The question here is which of 11 films with (11-20) faces has a surface energy of 1.9 J/m², within 0.1 J/m². The surface energy is calculated with PBE in SIESTA, one candidate at a time. For reference, these are the mean nearest-neighbour distances of the candidates, known from earlier calculations:

```
candidate,crystal structure,film,mean nearest-neighbour distance (Å)
WN(11-20),WC type,14.4 Å,2.167
CdZnS2(11-20),R3m,7.9 Å,2.382
Bi(11-20),R-3m,9.2 Å,3.087
ZnO(11-20),wurtzite,9.9 Å,1.951
ZnCuSe2(11-20),R3m,5.9 Å,2.414
AlAg(11-20),R-3m,5.9 Å,2.694
MgTiNi2Bi2(11-20),R3m,4.3 Å,2.447
Ti4C3N(11-20),R-3m,7.6 Å,2.084
Ti2O(11-20),CdI2 type,7.4 Å,2.045
Tl2CO(11-20),P3m1,5.8 Å,2.283
Pb2SeS(11-20),R-3m,6.5 Å,2.977
```

Among films with (11-20) faces, a larger mean nearest-neighbour distance has mostly gone with a lower surface energy in earlier results. That helped decide which candidate to try.

Starting with Pb2SeS(11-20), the result was 0.6 J/m². The value is too low, so the next choice was MgTiNi2Bi2(11-20), whose mean nearest-neighbour distance is smaller at 2.447 Å. It came out at 1.0 J/m². Since the result is below the target, I moved to a smaller mean nearest-neighbour distance and took Ti4C3N(11-20) (2.084 Å), which gave 3.5 J/m². A straight line through the last two results puts the target at a mean nearest-neighbour distance of about 2.316 Å. Of the candidates left, Tl2CO(11-20) comes nearest, at 2.283 Å, and it gave 0.7 J/m². Drawing a straight line through the last two results, the target should lie near a mean nearest-neighbour distance of 2.198 Å. The closest remaining candidate is WN(11-20) (2.167 Å), which gave 1.9 J/m². Since that is close enough to 1.9 J/m², this crystal is the one the search was meant to find, and the search ends after five runs.